Calculations with r2SCAN+rVV10 in VASP are used to find, among 9 crystals that contain lead, a crystal whose effective electron mass equals 0.232 mₑ to within 0.008 mₑ. Only one candidate is calculated at a time. The structures used here were obtained from a previous relaxation with PBEsol.

Earlier calculations provide the band gap of every candidate, as summarised in the table below.

```
candidate,structure,band gap (eV)
ScTaPb2O6,Pmm2,2.92
PbClF,P4/nmm,3.90
ZrSnPb2O6,P4/mmm,2.83
BaSn3Pb2O9,P4/mmm,2.04
Sr2HfPbO6,P4/mmm,1.20
Zn5PbSe4S2,Cm,1.31
Pb2SeSO6,Pm,3.44
TiSnPb2O6,I4/m,2.72
Ba2HfPbO6,P4/mmm,0.88
```

Earlier results for crystals that contain lead show that those with a larger band gap mostly have a larger effective electron mass. This was used to guide the choice of candidates.

A first calculation is performed for Pb2SeSO6 and yields an effective electron mass of 0.584 mₑ. This result is too high, so a crystal with a smaller band gap is taken next: Sr2HfPbO6, with a band gap of 1.20 eV. It gives 0.236 mₑ. This crystal is thus the one sought, and no further candidates were calculated. In total, two runs were made.